**Finding a target lattice parameter b for Ti3NbN4 (Cmmm) by varying the share of N replaced by C**

Using r2SCAN in VASP 6.6.1, we calculate the lattice parameter b of Ti3NbN4 (Cmmm) at several settings of the share of N replaced by C, looking for the one that gives 8.590 Å within 0.004 Å. Runs are available at 0, 6.25, 12.5 and 25 % and at no other settings.

Starting at 0 %, the calculation returns 8.573 Å. The value from the first run, made at the end of the range, is too low. The remaining settings all lie on one side, so 6.25 % comes next. It yields 8.581 Å.

From a linear estimate through the last two runs we get about 13.3 %, so we run at the nearest available setting, 12.5 %. It gives 8.601 Å. No setting reaches the target within the tolerance. The target of 8.590 Å lies between the results for the neighbouring settings 6.25 % and 12.5 %, but neither result is close enough. The closest is 6.25 %, with 8.581 Å. A straight line between the two results reaches the target at about 9.1 %.